### Dependence of the in-plane stress of TaNbW2Mo2 (Amm2) on the biaxial strain in the (100) plane

For TaNbW2Mo2 (Amm2), the biaxial strain in the (100) plane is varied until the calculated in-plane stress equals -7.8 GPa within 0.8 GPa. All runs use PBEsol in VASP. Calculations are available only at the settings -1.6, -0.8, +0.8 and +1.6 %.

A first calculation at -0.8 % gives a value of -4.0 GPa. At this stage the value was too high. It is known that more stretching needs more tensile stress. The search therefore turned to -1.6 %, and the result was -8.3 GPa. This meets the target of -7.8 GPa within the tolerance, and the search concludes after two runs. Interpolation between the runs suggests that -7.8 GPa is reached precisely at about -1.507 %.